Adjustment of pressure to reach the required lattice parameter c of NbRu (P4/mmm)

At which pressure does the lattice parameter c of NbRu (P4/mmm) come to 3.391 Å, within 0.003 Å? PBE calculations in CP2K 2026.2 were used to find out. Runs were possible only at 0, 3, 6 and 12 GPa.

A first calculation at 12 GPa returned 3.358 Å. Because pressure usually shortens the lattice parameters, and because the value so far was too low, the search continued with 6 GPa. This run gave 3.385 Å. The change was in the right direction but too small. A run further on, at 0 GPa, gave 3.415 Å. A run at 3 GPa, between 0 GPa and 6 GPa, was made next because the target lay between their results. It gave 3.399 Å. The search was closed with no setting inside the tolerance. Results for 3 GPa and 6 GPa, which were neighbours in the available set, lay on either side of 3.391 Å. 6 GPa gave the closer value, 3.385 Å. A straight-line fit between them reached the target at approximately 4.7 GPa.

The runs described above are listed below in the order in which they were carried out.

```json
[
  {"pressure (GPa)": 12, "c (Å)": 3.358},
  {"pressure (GPa)": 6, "c (Å)": 3.385},
  {"pressure (GPa)": 0, "c (Å)": 3.415},
  {"pressure (GPa)": 3, "c (Å)": 3.399}
]
```